Which of 9 crystals that contain tantalum has a volume per atom of 22.68 Å³, within 0.80 Å³? Volume per atom is calculated one candidate at a time with PBE in VASP 6.6.1.

Known mean atomic mass of the candidates:

```
candidate         structure  mean atomic mass (u)
TaBr5                I4/mmm                  96.7
TaSiH4                F-43m                  35.5
TaSi2                    Pm                  79.0
Hf3Ta2F              P6/mmm                 152.7
Ta3N              ReO3 type                 139.2
TaAs                 P4/mmm                 127.9
TaInS3     cubic perovskite                  78.4
TaTl6                 Im-3m                 201.0
Ta3S4Br               Pm-3m                  93.9
```

In earlier results for crystals that contain tantalum, the volume per atom is mostly larger when the mean atomic mass is higher. This is used to pick candidates.

Start with TaTl6. Its volume per atom is 42.17 Å³. This is too high, so a crystal with a lower mean atomic mass is taken next: Ta3S4Br, whose mean atomic mass is 93.9 u. It gives 17.15 Å³. By a straight line through the last two points, the target lies near 117.6 u in mean atomic mass. TaAs (127.9 u) is nearest and gives 20.51 Å³. The last two results, joined by a straight line, reach the target at a mean atomic mass of approximately 149.9 u. The next candidate is therefore Hf3Ta2F (152.7 u), giving 23.29 Å³. Done: Hf3Ta2F gives 23.29 Å³, in four runs.